## Pressure required for a target band gap in LaFeBi2O6 (R3)

The task is to find the pressure at which the band gap of LaFeBi2O6 (R3) reaches 1.12 eV, within 0.02 eV. This is determined by calculations with LDA in CP2K 2026.2. The calculations were performed on structures previously relaxed with r2SCAN. Calculations are available only at the following settings: 0, 5, 10, 15 and 20 GPa.

The first run, at 0 GPa, gives 1.15 eV. Starting from an end setting gave a result that is too high. The search therefore proceeds in the one direction left open, to 10 GPa, where the result is 1.02 eV. With the target between the values at 0 GPa and 10 GPa, the next setting is 5 GPa. The result is 1.07 eV. The target of 1.12 eV falls between the results for 0 GPa and 5 GPa, which are neighbouring settings, but neither result is within the tolerance. No available setting meets the target. The nearest result is 1.15 eV, from 0 GPa. A straight line between the two results gives 1.12 eV at about 1.9 GPa.